## Screening crystals of the Cu3Au type for a target bulk modulus

Task: among 13 crystals of the Cu3Au type, find one with a bulk modulus of 313.65 GPa ± 10.00 GPa. Each candidate is calculated separately with r2SCAN+rVV10 in the unnamed plane-wave code. Previous calculations provide the mean nearest-neighbour distance for each candidate, shown in the table.

| candidate | mean nearest-neighbour distance (Å) |
|---|---|
| LuMg3 | 3.24 |
| HfIr3 | 2.78 |
| AuPd3 | 2.79 |
| Ag3Au | 2.88 |
| Mg3Al | 3.08 |
| Au3Pd | 2.86 |
| Co3W | 2.51 |
| FeIr3 | 2.69 |
| TaIr3 | 2.75 |
| TmMg3 | 3.31 |
| Mg3Sc | 3.18 |
| Mg3Cd | 3.11 |
| AgAu3 | 2.89 |

Among crystals of the Cu3Au type, a larger mean nearest-neighbour distance has mostly gone with a lower bulk modulus in earlier results, and the search uses this.

First run: TmMg3, giving 26.17 GPa. The result is below the target. We move to a smaller mean nearest-neighbour distance and take TaIr3 (2.75 Å), which gives 360.61 GPa. A straight line through the last two results puts the target at a mean nearest-neighbour distance of about 2.83 Å. Nearest among the rest is Au3Pd (2.86 Å), which gives 172.96 GPa. A straight line through the last two results gives a target mean nearest-neighbour distance of about 2.78 Å. HfIr3, at 2.78 Å, is the closest one left and yields 310.06 GPa. That is the crystal sought. Search complete after four runs.